# Tuning the lattice parameter c of AlGaIn4As6 (Cm) through the share of As replaced by P

To find the share of As replaced by P at which AlGaIn4As6 (Cm) attains a lattice parameter c of 8.329 Å, within 0.020 Å, we performed a series of PBE calculations with VASP. Since runs are possible only at 0, 16.7, 66.7, 83.3 and 100 %, the answer is restricted to these values.

An initial calculation at 83.3 % yields 8.246 Å. The result lies below the target. Because one run alone does not indicate the direction of change, we carried out a second calculation at 16.7 %, which yields 8.483 Å. From a linear estimate through the previous two runs, the target should lie at about 60 %. The closest setting that can be used is 66.7 %, and it gives 8.327 Å. This value lies within the tolerance, so the search was complete after three runs.